Among 16 crystals of space group P2/m, one with a volume per atom of 20.5 Å³ is sought. The tolerance is 0.5 Å³. Candidates are calculated one after the other with PBE in GPAW 26.7.0.

The mean atomic mass of every candidate is already known. It is listed below.

| candidate | mean atomic mass (u) |
|---|---|
| ScAlGaInN4 | 39 |
| NaCrTeS4 | 47 |
| VCrW2N4 | 66 |
| Na5AgF6 | 28 |
| Ti2FeMo | 62 |
| MnCu5 | 62 |
| TiTa7 | 164 |
| Mn3ZnF8 | 32 |
| AlAgB4C4 | 23 |
| AlInCu2 | 67 |
| HfSi2GeO8 | 36 |
| NaNbCrS4 | 42 |
| Nb3MoSi8 | 50 |
| TlCu7O4 | 59 |
| Cu2AuPdSn4 | 113 |
| Si3GeO8 | 24 |

The candidates are crystals of space group P2/m. For such crystals of space group P2/m, earlier results link a higher mean atomic mass with a larger volume per atom in most cases. The choice relies on this link. The first candidate is AlAgB4C4. Its volume per atom comes out at 9.7 Å³. The result is too low. Next comes Cu2AuPdSn4, with a higher mean atomic mass of 113 u. Its value is 20.8 Å³. The target is met by Cu2AuPdSn4, with 20.8 Å³. In all, two runs were made.